One candidate at a time, PBEsol calculations in Quantum ESPRESSO give the band gap of 13 crystals that contain indium, with the aim of reaching 3.1 eV within 0.1 eV.

For each candidate, the formation energy is already known from earlier calculations and is given below.

| candidate | structure | formation energy (eV/atom) |
|---|---|---|
| LiInW2O8 | P2 | -2.1325 |
| Y2GaInSe6 | P-6m2 | -1.0549 |
| Zr2TiIn | P4/mmm | -0.1774 |
| MgIn2GeN4 | I-4 | -0.3363 |
| AlGaIn2As3P | Pm | -0.2851 |
| Na3Ga2In3N6 | P-6 | 0.1476 |
| In4Ag3Au | P3m1 | 0.0027 |
| In5Sb2As2P | R3m | -0.1166 |
| LiIn2AuSe4 | I-4 | -0.5429 |
| TiInAu | half-Heusler | -0.3146 |
| VIn2PO8 | Amm2 | -2.1006 |
| ZnIn2Te4 | I-4 | -0.3161 |
| AlGa2InSb4 | P3m1 | -0.0810 |

Since earlier results for crystals that contain indium show that those with a higher formation energy mostly have a smaller band gap, the formation energy of each candidate offered a guide to where its band gap would lie.

In5Sb2As2P is calculated first. Its band gap is 0.0 eV. The result is too low. Turning to a lower formation energy, the next candidate is LiInW2O8 (-2.1325 eV/atom), which gives 3.1 eV. The search ends here, as this crystal is the one that was looked for.